BaZrO3 (cubic perovskite): the pressure that gives a lattice parameter a of 4.153 Å within 0.002 Å is sought. Each run uses LDA in SIESTA. The available settings are 0, 1.5, 3 and 4.5 GPa, and no others can be run.

Starting at 3 GPa: 4.129 Å.

Current result: too low. Because pressure usually shortens the lattice parameters, 0 GPa is the setting to try next. The run gives 4.152 Å. The target is met within tolerance after two runs. No further runs.